Calculations with WC in GPAW are used to find the biaxial strain in the (001) plane at which the minimum direct gap of LaTa2AlSe8 (C2) comes to 0.608 eV, within 0.002 eV. Before these calculations, the crystal structures were relaxed with PBE. The available runs cover 0, +1.5, +3 and +4.5 % and nothing in between.

The search opens at 0 %, where the result is 0.465 eV. The search began at one boundary of the settings, where the value proved too low. Moving to the only side left, it tries +3 % and finds 0.603 eV. Since the last step helped but fell short, the next run is at +4.5 %, further in the same direction. It returns 0.609 eV. This lies close enough to the target to end the search. To hit 0.608 eV exactly, interpolation between the runs suggests a setting of about +4.25 %.